**Which of the films that contain aluminium has the wanted surface energy**

Using EAM in LAMMPS, candidates from 15 films that contain aluminium are calculated one after the other until one has a surface energy within 0.02 J/m² of 1.26 J/m².

The table below collects the mean nearest-neighbour distance of each candidate, known from previous calculations.

```json
[
  {"candidate": "Al3Pt2(0001)", "crystal structure": "P-3m1", "film": "5.2 Å", "mean nearest-neighbour distance (Å)": 2.5975},
  {"candidate": "Zr2Al(101)", "crystal structure": "I4/mcm", "film": "4.2 Å", "mean nearest-neighbour distance (Å)": 2.9203},
  {"candidate": "MgAl(10-10)", "crystal structure": "R-3m", "film": "9.6 Å", "mean nearest-neighbour distance (Å)": 2.7992},
  {"candidate": "Al2Cu(010)", "crystal structure": "Cmcm", "film": "5.8 Å", "mean nearest-neighbour distance (Å)": 2.6348},
  {"candidate": "Al3Cu4(11-20)", "crystal structure": "R-3m", "film": "4.0 Å", "mean nearest-neighbour distance (Å)": 2.5230},
  {"candidate": "TiAl(11-20)", "crystal structure": "WC type", "film": "5.8 Å", "mean nearest-neighbour distance (Å)": 2.7393},
  {"candidate": "Al6Cu(100)", "crystal structure": "C2/m", "film": "11.2 Å", "mean nearest-neighbour distance (Å)": 2.6188},
  {"candidate": "Al2NiAg(11-20)", "crystal structure": "R3m", "film": "5.7 Å", "mean nearest-neighbour distance (Å)": 2.5916},
  {"candidate": "Al4Cu(110)", "crystal structure": "I4/mmm", "film": "4.0 Å", "mean nearest-neighbour distance (Å)": 2.6199},
  {"candidate": "Al2CoNi(100)", "crystal structure": "I4/mmm", "film": "8.1 Å", "mean nearest-neighbour distance (Å)": 2.4376},
  {"candidate": "AlFe3(110)", "crystal structure": "Fm-3m", "film": "4.1 Å", "mean nearest-neighbour distance (Å)": 2.4941},
  {"candidate": "TaAl3(100)", "crystal structure": "I4/mmm", "film": "5.8 Å", "mean nearest-neighbour distance (Å)": 2.7397},
  {"candidate": "Al3Cu(010)", "crystal structure": "R-3m", "film": "8.4 Å", "mean nearest-neighbour distance (Å)": 2.5853},
  {"candidate": "Al5NiAg2(110)", "crystal structure": "Pmm2", "film": "4.7 Å", "mean nearest-neighbour distance (Å)": 2.6967},
  {"candidate": "Al4Cu3(100)", "crystal structure": "C2/m", "film": "13.0 Å", "mean nearest-neighbour distance (Å)": 2.5523}
]
```

Earlier results for films that contain aluminium show that those with a larger mean nearest-neighbour distance mostly have a lower surface energy. This guides the choice among the candidates. A first calculation on Al4Cu3(100) returns 1.22 J/m². The result lies below the target, so the search moves to a smaller mean nearest-neighbour distance. Al3Cu4(11-20), at 2.5230 Å, gives 1.27 J/m². That matches the target within tolerance, and the search ends with this crystal.